## Finding the biaxial strain in the (001) plane that gives ScVO4 (I4_1/amd) its target mean nearest-neighbour distance

This memo tracks a search: for ScVO4 (I4_1/amd), what biaxial strain in the (001) plane brings the mean nearest-neighbour distance to 1.7974 Å within 0.0009 Å? Each run uses r2SCAN in VASP 6.6.1. The settings available for runs are 0, +1, +2 and +3 %, and only those.

First up is 0 %, giving 1.7781 Å.

So far the result is too low. We know that stretching a crystal usually moves its atoms apart, so that points to +2 % as the next setting. It gives 1.7908 Å.

A linear estimate from the last two points puts the target near +3.0 %, so we run the closest setting, +3 %, and get 1.7971 Å.

The search ends here, since this is within the tolerance. Total: three runs.